### Tuning the lattice parameter a of HfO2 (rutile) through the share of Hf replaced by Si

To find the share of Hf replaced by Si at which HfO2 (rutile) attains a lattice parameter a of 4.521 Å, within 0.030 Å, we performed a series of r2SCAN calculations with the unnamed code. Since runs are possible only at 0, 25, 50, 75 and 100 %, the answer is restricted to these values.

An initial calculation at 0 % yields 4.838 Å. With the first run at the edge of the range giving too high a value, the search could continue in one direction only, and the run at 25 % then gave 4.679 Å. The straight line defined by the last two results crosses the target at approximately 50 %, so the next run was made at 50 %, the nearest available setting. It yields 4.523 Å. The result is thus within the tolerance, and the search concluded after three runs in total.